For GeO2 (P3_221), the thickness of a film with (0001) faces is varied until the minimum direct gap comes within 0.05 eV of 3.43 eV. All runs use PBEsol in GPAW. Calculations can be run at 5.7, 7.6, 9.5 and 11.4 Å and at no other settings.

The first calculation is done at 7.6 Å. It gives 2.73 eV. The result is too low. With only one point, the direction is unknown. A second run at 5.7 Å gives 1.95 eV. Wrong direction. The search switches to 9.5 Å. There the value is 3.44 eV. That is within the allowed distance from 3.43 eV. The search is complete.